### Choosing the thickness of a film with (0001) faces that gives AlGaO3 (R-3) a target band gap

In this exercise we ask at which thickness of a film with (0001) faces the band gap of AlGaO3 (R-3) reaches 4.38 eV, within 0.05 eV. We answer it with HSE06@PBE calculations in GPAW 26.7.0. All crystal structures were first relaxed with PBE, and the calculations were then done on those structures. For this exercise, a calculation can be done at 4.5, 8.9, 13.4 and 17.9 Å, but not in between or beyond these values.

As a starting point we take 8.9 Å, which gives 5.23 eV. Since the result is too high and one point says nothing about the trend, we also try 13.4 Å. This gives 5.27 eV. The direction was wrong, so the next setting is 4.5 Å, on the other side. The result is 4.39 eV. That is close enough to the target of 4.38 eV, and we can stop.